The task is to find the pressure for which the band gap of Te2C (Pa-3) equals 0.77 eV, allowing 0.04 eV. Runs are done with rVV10 in VASP. Possible settings for the runs: 0, 1.5, 3 and 6 GPa only.

Began at 0 GPa and got 1.05 eV. An end setting was used first and its value is too high. Only one side is left to search, and 3 GPa comes next, with 0.53 eV.

Drawing a straight line through the last two points puts the target near 1.6 GPa. The closest setting on offer is 1.5 GPa. Result: 0.76 eV. This is close enough to 0.77 eV, so the search ends here, after three runs.